**Dependence of the mean nearest-neighbour distance of CsBrF (I4/mmm) on the biaxial strain in the (001) plane**

The question here is which biaxial strain in the (001) plane gives CsBrF (I4/mmm) a mean nearest-neighbour distance of 2.581 Å, within 0.001 Å. It is answered by a series of PBEsol calculations in VASP 6.6.1. Calculations are available only at the settings -1.5, -0.75, 0, +0.75 and +1.5 %.

A first calculation at 0 % gives a value of 2.570 Å.

The first result falls short of the target. To learn which way the value changes, a second run is made at +0.75 %, and it yields 2.564 Å.

From the last two runs, a linear estimate puts the target at roughly −1.38 %. At −1.5 %, the nearest setting available, the result is 2.581 Å.

The result falls within the tolerance, which ends the search after three runs.